**Finding the pressure that gives SrHfSb6 (Cm) a target lattice parameter c**

At which pressure does the lattice parameter c of SrHfSb6 (Cm) come to 5.9343 Å, within 0.0200 Å? To answer this, PBE calculations are run in VASP at several settings. Runs are available only at the following settings: 0, 1.5, 3 and 6 GPa.

Starting at 0 GPa, the calculation returns 6.0046 Å. The next setting follows from the fact that pressure usually shortens the lattice parameters. Since the value so far is too high, the run is made at 1.5 GPa, and the result is 5.9225 Å. With this result inside the tolerance, the workflow stops, having used two runs in total.